Tuning the volume per atom of MgPb4Te2Se3 (Cm) by share of Pb replaced by Sn

Which share of Pb replaced by Sn gives MgPb4Te2Se3 (Cm) a volume per atom of 28.976 Å³, within 0.080 Å³? Runs with SevenNet-0 in SevenNet settle it. The search is limited to 0, 25, 50, 75 and 100 %, as runs at other settings are not possible.

The search starts at 75 %, with a result of 29.209 Å³.

Too high. One point gives no direction, so the next run is at 100 %, with 28.801 Å³. The search ends without a match. The target of 28.976 Å³ falls between the results for 75 % and 100 %, which are adjacent settings, and both miss the tolerance. 100 % comes closest at 28.801 Å³. Linear interpolation puts the target near 89 %.